The question here is which pressure gives TaNbO5 (Pm) a band gap of 2.009 eV, within 0.010 eV. We calculate the band gap with PBE, using VASP. The calculations are possible at 0, 1.5, 3, 4.5 and 6 GPa and at no other setting.

We start at 3 GPa and obtain 1.849 eV. Because the result is too low and one run gives no direction, we add a run at 4.5 GPa, which yields 1.909 eV. A linear estimate from the last two points puts the target at about 7.0 GPa. The closest setting available is 6 GPa, and it yields 2.012 eV. Since the value is within the tolerance, the search ends.